The question addressed is which of 13 crystals that contain gallium has a formation energy of -0.4594 eV/atom, within 0.0400 eV/atom. The formation energy is calculated one candidate at a time with PBEsol in VASP.

Known values of the mean atomic mass are available for every candidate, as listed here.

| candidate | structure | mean atomic mass (u) |
|---|---|---|
| Ga7Sb4P3 | R3m | 76.3 |
| GaIn4Sb2P3 | R3m | 86.5 |
| GaSb2As3 | Imm2 | 89.7 |
| Ga2AsP | P3m1 | 61.3 |
| Al2Ga2AsN3 | Cm | 38.8 |
| Y2AlGaAs4 | Cm | 71.8 |
| AlGaIn2Te4 | I422 | 104.6 |
| AlGa7Sb4As4 | Pm | 81.4 |
| Ta3Ga2Mo3C4 | P3m1 | 84.8 |
| ScAlGaInS6 | Cm | 44.9 |
| Zn3GaN | Pm-3m | 56.0 |
| Ga4Sn3Pb | I-42m | 105.3 |
| Sc2GaInN4 | I4/mmm | 41.3 |

For crystals that contain gallium, it is known from earlier results that a higher mean atomic mass mostly goes with a higher formation energy. Candidates are chosen with this in mind.

A first calculation was made for AlGaIn2Te4, giving -0.1100 eV/atom.

Since the result was too high, Ta3Ga2Mo3C4 was chosen next for its lower mean atomic mass of 84.8 u. A value of -0.4337 eV/atom was obtained.

This crystal is therefore taken to be the one sought, and the search is concluded after two runs.